The band gap of HfSiC2 (Cm) should come to 0.527 eV, within 0.010 eV. I searched for the share of Hf replaced by Zr that does this, using PBEsol in CP2K. The calculations can only be done at 0, 25, 50, 75 and 100 %, so those are the values to pick from.

I began with a run at 0 %. It came out at 0.619 eV. My first run was at an end of the range. The value came out too high. That leaves settings on one side only, so I moved to 50 %. It gives 0.498 eV. The target lies between the results at 0 % and 50 %. So I tried 25 %, which lies between them. It gave 0.525 eV. This lies within the tolerance of the target. The search took three runs.